MgO2 (Pa-3): reaching a set volume per atom by adjusting biaxial strain in the (001) plane

My target is a volume per atom of 9.269 Å³ for MgO2 (Pa-3), with a tolerance of 0.030 Å³. I vary the biaxial strain in the (001) plane and calculate each setting with SevenNet-0 in SevenNet. For this question I am limited to the settings -4.5, -3, -1.5 and 0 %, and I cannot place runs between them.

I started at 0 %, which gives 9.812 Å³. The value so far was too high. Since stretching a crystal usually gives it more volume, I moved to -1.5 %, on the side this points to, and obtained 9.631 Å³. On a linear estimate through the last two runs, the target lies at about -4.5 %. I used -4.5 %, the nearest available, and obtained 9.267 Å³. This is within the tolerance, so I stopped the search after three runs.